This memo tracks a search on ZrSiO4 (I4_1/amd). The biaxial strain in the (100) plane is varied until the density is 4.637 g/cm³ within 0.010 g/cm³. All runs use PBE in VASP 6.6.1. The run grid is fixed at -1.5, 0, +1.5 and +3 %. Points between these settings cannot be run.

Start at +1.5 %. Result: 4.432 g/cm³. It is known that stretching a crystal usually lowers its density. The value is too low, so −1.5 % is the next setting. It gives 4.630 g/cm³. The result is close enough to 4.637 g/cm³. The search ends here, after two runs.